## A wanted volume per atom for NaNiO2 (P2_1/c): finding the right biaxial strain in the (001) plane

At which biaxial strain in the (001) plane does the volume per atom of NaNiO2 (P2_1/c) come to 10.49 Å³, within 0.02 Å³? This is found out here by a series of calculations with PET-OMat-S, carried out in UPET 0.3.1. It should be kept in mind that runs are possible at 0, +1, +2 and +3 % and at no other settings.

The search is started at +3 %, where 10.63 Å³ is obtained.

So far the result is too high. It is known that stretching a crystal usually gives it more volume. Accordingly, +1 % is tried next, and 10.35 Å³ is obtained.

By a linear estimate through the last two points, about +2.0 % would be needed. The run is therefore made at +2 %, the nearest available setting, and gives 10.49 Å³.

The result is close enough to the target, 10.49 Å³, and no further runs are needed. In total, three runs were made.